SiC (R3m): setting the mean nearest-neighbour distance by means of the biaxial strain in the (0001) plane

To determine the biaxial strain in the (0001) plane at which SiC (R3m) attains a mean nearest-neighbour distance of 1.868 Å, within 0.001 Å, a series of PBEsol calculations was carried out in Quantum ESPRESSO. Only the settings -1.2, 0, +1.2 and +2.4 % can be examined, as the runs are restricted to these values.

At 0 %, the initial run yields 1.885 Å. Because stretching a crystal usually moves its atoms apart, a result that is too high points to the side of the range where −1.2 % lies, and the run at that setting gave 1.868 Å. That result falls within the tolerance, which brought the search to an end.